### The minimum direct gap across crystals of three elements and the choice of a candidate

In this protocol the minimum direct gap of 11 crystals of three elements is calculated one crystal after the other with GLLB-SC in GPAW 26.7.0 until one of them reaches 5.973 eV within 0.100 eV. The geometries entering the calculations had been obtained earlier by relaxation with PBE.

The candidates are listed below together with their mean atomic mass, which is known beforehand.

| candidate | mean atomic mass (u) |
|---|---|
| Sc2InN3 (C2/m) | 41.1 |
| Ge2N2O (Imm2) | 37.9 |
| Zn2SeS (Cm) | 60.4 |
| TaNbO5 (Immm) | 50.6 |
| K2PdC2 (P-3m1) | 41.7 |
| Na4SnS4 (P-42_1c) | 37.7 |
| TlPt2S3 (P-3m1) | 115.1 |
| AlGa2N3 (I-4m2) | 34.7 |
| MgSnP2 (I-42d) | 51.2 |
| Ti3GeO8 (C2) | 28.7 |
| Ba2I2O (Cmmm) | 108.9 |

The choice of candidate follows a trend seen in earlier results for crystals of three elements: where the mean atomic mass is higher, the minimum direct gap is mostly smaller.

The first candidate is Zn2SeS, for which the minimum direct gap comes out as 2.668 eV. To raise the value toward the target, a crystal with a lower mean atomic mass is chosen next: Ti3GeO8, at 28.7 u, which gives 5.921 eV. The crystal therefore matches the target within the tolerance and is the one the search was looking for.